Share of S replaced by Se required for a given mean nearest-neighbour distance in ZnS (zinc blende)

At what share of S replaced by Se does the mean nearest-neighbour distance of ZnS (zinc blende) come to 2.41 Å, within 0.01 Å? Calculations with r2SCAN in VASP answer this. Results are available solely for 0, 25, 50, 75 and 100 %.

The first run, at 50 %, gives 2.37 Å. The value is too low, and one run does not show which way to go, so 25 % is tried next: 2.35 Å. A linear estimate places the target at about 100 %. The run at the nearest setting, 100 %, yields 2.45 Å. A straight line through the last two runs reaches the target at about 70 %, and the nearest available setting, 75 %, gives 2.39 Å. Between the neighbouring settings 75 % and 100 %, the result passes 2.41 Å, but neither setting comes within the tolerance. 75 % comes closest, with 2.39 Å. A linear estimate puts the target at about 83 %.